The question considered here is which of 9 crystals that contain oxygen has an effective electron mass of 0.194 mₑ, within 0.030 mₑ. The effective electron mass is calculated for one candidate at a time with vdW-DF-cx in SIESTA. Listed below is the band gap of each candidate, as found in earlier calculations.

```json
[
  {"candidate": "BiSbO4", "structure": "Cmmm", "band gap (eV)": 0.496},
  {"candidate": "Mg2Zn3O5", "structure": "I-4m2", "band gap (eV)": 1.511},
  {"candidate": "Hf2SiSnO8", "structure": "Pmm2", "band gap (eV)": 3.363},
  {"candidate": "ZrHfPb2O6", "structure": "I4mm", "band gap (eV)": 2.247},
  {"candidate": "BaSrHfTiO6", "structure": "Pmmm", "band gap (eV)": 2.356},
  {"candidate": "LaSc2AlO6", "structure": "R3", "band gap (eV)": 4.339},
  {"candidate": "BaSrHf2O6", "structure": "P4/mmm", "band gap (eV)": 3.588},
  {"candidate": "YAlO3", "structure": "I4/mcm", "band gap (eV)": 3.612},
  {"candidate": "Mg2Zn3CdO6", "structure": "Cm", "band gap (eV)": 1.197}
]
```

Among crystals that contain oxygen, a larger band gap has generally gone together with a larger effective electron mass in earlier results, and the search makes use of this.

The first calculation concerns Hf2SiSnO8, and the result is 1.095 mₑ. Being too high, this result points to a crystal with a smaller band gap. The choice falls on BaSrHfTiO6 (2.356 eV), which yields 0.611 mₑ. On a linear estimate from the two most recent results, the target corresponds to a band gap near 1.488 eV. The closest remaining candidate is Mg2Zn3O5, at 1.511 eV. Its result is 0.241 mₑ. A straight line through the last two results places the target at a band gap of about 1.404 eV. Of the remaining candidates, Mg2Zn3CdO6 comes nearest (1.197 eV), and it gives 0.205 mₑ. Since this result is within the tolerance, the crystal in question is the one looked for.